The question here is which of 9 crystals that contain fluorine has a Debye temperature of 300.8 K, within 10.0 K. The Debye temperature is calculated one candidate at a time with PET-MAD-S 1.6 in UPET.

The mean atomic mass of each candidate is already known and is listed in the table below.

| candidate | mean atomic mass (u) |
|---|---|
| KYF4 (R-3m) | 34.00 |
| RbNaMg2F6 (P4/mmm) | 27.11 |
| NaMgF3 (Cmcm) | 20.86 |
| SnPb3F8 (Pm-3m) | 74.36 |
| CsKF2 (P4/mmm) | 52.50 |
| Cs2LiGaH4F2 (C2/m) | 38.45 |
| Cd2PbF6 (I4/mmm) | 60.67 |
| SnPbF4 (P4/mmm) | 66.98 |
| MgAuF3 (cubic perovskite) | 55.65 |

For crystals that contain fluorine, previous calculations suggest that a higher mean atomic mass usually goes together with a smaller value of the Debye temperature. The search made use of this trend.

The first candidate is NaMgF3, and its Debye temperature comes out as 519.6 K.

Since the result is above the target, a crystal with a higher mean atomic mass is chosen next. This is MgAuF3, whose mean atomic mass is 55.65 u, and it gives 326.8 K.

A linear estimate points to a mean atomic mass of about 60.34 u. Among the remaining crystals, Cd2PbF6 is closest (60.67 u). For it, 277.8 K is found.

Taking the results so far together with the rule that guided the search, the crystal we were looking for should have a mean atomic mass between 55.65 u and 60.67 u. None of the remaining candidates falls in that range, so the search ends here without a match. The closest result was that of Cd2PbF6, at 277.8 K.